Task: which of 12 crystals of three elements has a maximum zone-centre phonon frequency without LO shift of 321.38 cm⁻¹, within 20.00 cm⁻¹? We calculate the maximum zone-centre phonon frequency without LO shift with PET-OMat-S in UPET, one candidate at a time.

For each candidate, the volume per atom is known from earlier work. Here are the values.

| candidate | structure | volume per atom (Å³) |
|---|---|---|
| Al5SbP4 | I-4 | 22.4 |
| HfGeO4 | Cmmm | 11.3 |
| AlNiAg2 | F-43m | 15.1 |
| AlCuRu | I4mm | 13.2 |
| Co3Ni3Sn2 | Pmm2 | 13.0 |
| Li6CoAs2 | P-62m | 14.8 |
| In2AsP | P3m1 | 28.0 |
| Na6TeC | R-3m | 28.3 |
| Sc2GaBi3 | P-6m2 | 28.9 |
| NbMo5N6 | C2/m | 10.2 |
| K3Au3Bi2 | P-6m2 | 31.6 |
| Si4SnC5 | I-4 | 11.5 |

For crystals of three elements, earlier results show that a larger volume per atom mostly goes with a lower maximum zone-centre phonon frequency without LO shift. We use this to pick the next candidate.

The search begins with K3Au3Bi2, which gives 199.36 cm⁻¹. Too low. We move to a smaller volume per atom and choose Na6TeC, whose volume per atom is 28.3 Å³. The result is 437.72 cm⁻¹. A straight line through the last two results puts the target at a volume per atom of about 29.9 Å³. Of the crystals left, Sc2GaBi3 comes nearest, with 28.9 Å³. It gives 221.67 cm⁻¹. The search ends here without a match. From the results so far and the search rule, the wanted crystal should have a volume per atom between 28.3 Å³ and 28.9 Å³. No untried candidate lies in that range. The closest result was for Sc2GaBi3, with 221.67 cm⁻¹.